# A numerical search through crystals that contain oxygen for a wanted mean nearest-neighbour distance

Aim: a crystal among 14 crystals that contain oxygen with a mean nearest-neighbour distance of 1.3885 Å, within 0.0100 Å. Method: PBEsol in VASP 6.6.1, one candidate at a time. The mean atomic mass is already known for each candidate:

| candidate | structure | mean atomic mass (u) |
|---|---|---|
| TiSnO3 | P4mm | 42.9 |
| ZnCdGe2O6 | R3 | 41.9 |
| HgPbO2 | R-3m | 109.9 |
| TaCoSn2O6 | Fm-3m | 57.3 |
| SrCd2IrO6 | Fm-3m | 60.1 |
| CO2 | Ima2 | 14.7 |
| RbTlAu2O4 | Amm2 | 93.5 |
| Mg3ZnO4 | Pm | 25.3 |
| K3LiCr2O8 | P-3m1 | 25.4 |
| SrCaTaAlO6 | F-43m | 43.2 |
| Sr2SeSO2 | R3m | 53.0 |
| Sr2NiTeO6 | C2/m | 45.8 |
| ZrTi2SnO8 | I-4 | 36.1 |
| Zr2HfSiO8 | Cm | 43.1 |

Among crystals that contain oxygen, a higher mean atomic mass has mostly gone with a larger mean nearest-neighbour distance in earlier results. I let this guide my choice.

For the first candidate, SrCaTaAlO6, the result is 2.0669 Å. Since the result exceeds the target, I choose CO2, with a lower mean atomic mass of 14.7 u. It yields 1.3858 Å. With this crystal the target is met, and I end the search after two runs.